The task is to find a crystal with an effective electron mass of 0.286 mₑ among 9 crystals of three elements. A result within 0.009 mₑ counts. We run PBE in GPAW, one candidate at a time. Keep in mind where the structures come from. They were relaxed earlier with PBEsol. Before we start, here is the band gap of each candidate, taken from earlier calculations.

```
candidate	structure	band gap (eV)
Si3SnO8	P-4	3.935
MgGeP2	I-42d	1.426
TaSbO5	P2/m	0.890
Al3Sb2As	P3m1	0.446
CsSrF3	cubic perovskite	6.471
ScIn3O6	Cm	1.794
Ge2N2O	Imm2	2.758
NbAsO4	Cmmm	0.354
NaAgCl2	P-3m1	1.622
```

Among crystals of three elements, a larger band gap mostly goes with a larger effective electron mass. This guides our choice.

We start with Al3Sb2As. The result is 0.102 mₑ. To bring the value up, the next candidate has a larger band gap: Ge2N2O (2.758 eV). The result is 0.336 mₑ. Fit a straight line to the last two points. The target falls at a band gap of roughly 2.264 eV. We pick ScIn3O6 (1.794 eV), the nearest one left. We get 0.263 mₑ. After three runs, the search stops here. The results so far and the search rule point to a band gap between 1.794 eV and 2.758 eV. None of the untried candidates has a value in that range. The closest result was that of ScIn3O6, at 0.263 mₑ.